Target: an in-plane stress of 0.458 GPa ± 0.090 GPa for GaInAsP (Pmm2), by adjusting the biaxial strain in the (001) plane. Calculations: PBE, VASP. Runs are restricted to -1, -0.5, +0.5 and +1 %, and no other settings can be requested.

The first run, at +1 %, gives 0.892 GPa. The current result is too high, and more stretching needs more tensile stress. The search therefore moves to +0.5 % and obtains 0.452 GPa. This is within the tolerance, so the search ends. Between the runs, exactly 0.458 GPa corresponds to about +0.507 %.